# Identifying crystals that contain indium with a target transverse speed of sound

The aim is to identify, from 15 crystals that contain indium, a crystal whose transverse speed of sound equals 2.802 km/s with a tolerance of 0.080 km/s. Candidates are calculated one after another with PET-MAD-S 1.6 in UPET.

For each candidate, the mean atomic mass is available in advance and is shown below.

```
candidate    structure  mean atomic mass (u)
AlInBi2           Pmmm                 139.9
GaIn3Sb2As2         Cm                 100.9
GaIn2Sb2As          Pm                 103.0
InWO4             Cmmm                  60.4
Al2GaInSe6          R3                  71.2
MgIn2As             Cm                  82.2
InP           wurtzite                  72.9
AlIn2SbAs2       I-4m2                  88.0
Ga2In4As3N3         Cm                  72.1
LiIn2Pt        Heusler                 107.9
Y2Al5In         I4/mmm                  53.4
InAlN2             R3m                  42.5
Al5In3P8          P3m1                  45.4
MgIn2O4         spinel                  45.4
Al2In3As2P3         Cm                  64.1
```

Previous results for crystals that contain indium reveal an inverse correlation: those with a higher mean atomic mass mostly exhibit a lower transverse speed of sound. This informs the order of evaluation.

We begin with InP, for which the transverse speed of sound is 2.515 km/s. As this falls short of the target, a crystal with a lower mean atomic mass is chosen next: InWO4, with 60.4 u, which gives 3.208 km/s. The last two results, joined by a straight line, point to a mean atomic mass of about 67.7 u. Among the candidates left, Al2GaInSe6 is nearest, with 71.2 u, and gives 2.334 km/s. A linear estimate based on the two latest results gives a mean atomic mass of about 65.4 u. The closest remaining crystal, Al2In3As2P3 (64.1 u), yields 2.796 km/s. The result agrees with 2.802 km/s within the tolerance, so this crystal is the one sought.